Using PET-OMat-S in UPET 0.3.1, we calculate the surface energy of 10 films with (111) faces that contain iron one by one until one reaches 2.478 J/m² within 0.030 J/m². Each candidate already has a calculated mean nearest-neighbour distance, shown in the table.

| candidate | crystal structure | film | mean nearest-neighbour distance (Å) |
|---|---|---|---|
| FePd3(111) | Cu3Au type | 4.4 Å | 2.591 |
| FeNi3(111) | Cu3Au type | 8.1 Å | 2.455 |
| FeCo3(111) | Cu3Au type | 8.0 Å | 2.464 |
| Fe3Ge(111) | Cu3Au type | 4.2 Å | 2.472 |
| Fe3Pd(111) | Cu3Au type | 8.6 Å | 2.557 |
| Fe3Pt(111) | Cu3Au type | 8.5 Å | 2.597 |
| Fe3Ni(111) | Cu3Au type | 10.0 Å | 2.449 |
| GaFe3(111) | Cu3Au type | 8.3 Å | 2.526 |
| FePt3(111) | Cu3Au type | 4.5 Å | 2.639 |
| Fe(111) | fcc | 15.7 Å | 2.444 |

Among films with (111) faces that contain iron, a larger mean nearest-neighbour distance mostly goes with a lower surface energy, according to earlier results. The search uses this to pick the next candidate. Our first calculation, on FeNi3(111), returns 2.089 J/m². Since the value lies below the target, we choose a smaller mean nearest-neighbour distance and calculate Fe(111) (2.444 Å), which gives 2.488 J/m². This crystal meets 2.478 J/m², and the search concludes.